Screening films that contain hafnium by minimum direct gap

This search covers 10 films that contain hafnium. The target is a minimum direct gap of 4.51 eV, within 0.10 eV. We run r2SCAN in VASP for one candidate at a time.

We already know the mean nearest-neighbour distance of every candidate from earlier calculations:

```json
[
  {"candidate": "HfSi2C3(110)", "crystal structure": "Cmc2_1", "film": "14.9 Å", "mean nearest-neighbour distance (Å)": 1.90},
  {"candidate": "Sc2HfGeO7(010)", "crystal structure": "Cm", "film": "8.8 Å", "mean nearest-neighbour distance (Å)": 1.88},
  {"candidate": "K4HfCS6(010)", "crystal structure": "Imm2", "film": "11.3 Å", "mean nearest-neighbour distance (Å)": 2.38},
  {"candidate": "MgHf2O5(010)", "crystal structure": "Cmcm", "film": "10.3 Å", "mean nearest-neighbour distance (Å)": 1.97},
  {"candidate": "HfNbNO3(100)", "crystal structure": "P2_1", "film": "9.9 Å", "mean nearest-neighbour distance (Å)": 1.97},
  {"candidate": "Y2HfO5(001)", "crystal structure": "Cmcm", "film": "16.1 Å", "mean nearest-neighbour distance (Å)": 2.09},
  {"candidate": "Zr2HfTiO8(010)", "crystal structure": "Cmmm", "film": "10.3 Å", "mean nearest-neighbour distance (Å)": 1.99},
  {"candidate": "HfSiO4(110)", "crystal structure": "I4_1/amd", "film": "7.0 Å", "mean nearest-neighbour distance (Å)": 1.71},
  {"candidate": "HfSnS4(110)", "crystal structure": "Imma", "film": "10.3 Å", "mean nearest-neighbour distance (Å)": 2.45},
  {"candidate": "HfGeO4(100)", "crystal structure": "Cmmm", "film": "6.5 Å", "mean nearest-neighbour distance (Å)": 1.88}
]
```

Earlier results for films that contain hafnium show a pattern. Those with a larger mean nearest-neighbour distance mostly have a smaller minimum direct gap. This guides our choice.

First we calculate HfSiO4(110). Its minimum direct gap is 4.89 eV. The result is too high, so we go to a larger mean nearest-neighbour distance. The next candidate is Sc2HfGeO7(010) (mean nearest-neighbour distance 1.88 Å). We get 4.45 eV. So this crystal is the one we wanted. We stop.